Screening crystals of three elements for a target density

Using UPET 0.3.1 with PET-MAD-S 1.6+D3(BJ), 11 crystals of three elements are screened one at a time for a density of 4.6 g/cm³, within 0.1 g/cm³.

Already available for all candidates is the mean atomic mass, shown below.

| candidate | structure | mean atomic mass (u) |
|---|---|---|
| Zn2NCl | P3m1 | 45.05 |
| NaSnN | P6_3mc | 51.90 |
| Nb2Br7Cl | Cm | 78.06 |
| LiCuBr2 | P-4m2 | 57.57 |
| AuSbF4 | Cmmm | 65.79 |
| Ga3InSe4 | P3m1 | 79.98 |
| SrCaF4 | R-3m | 33.95 |
| Mg6ZnO7 | R-3m | 23.09 |
| Ga3InSb4 | P3m1 | 101.38 |
| Hf3SnO8 | Cmmm | 65.18 |
| CdHgI4 | P-4m2 | 136.77 |

Guided by earlier results for crystals of three elements, where a higher mean atomic mass mostly came with a higher density, the search picks candidates accordingly. CdHgI4 was calculated first and gives 5.6 g/cm³. Too high. Moving to a lower mean atomic mass, the next candidate is Ga3InSb4 (101.38 u), which gives 5.6 g/cm³. Next, Nb2Br7Cl, picked for its lower mean atomic mass of 78.06 u because the last value was too high. It returns 4.5 g/cm³. That matches the target of 4.6 g/cm³, and the search ends after three runs.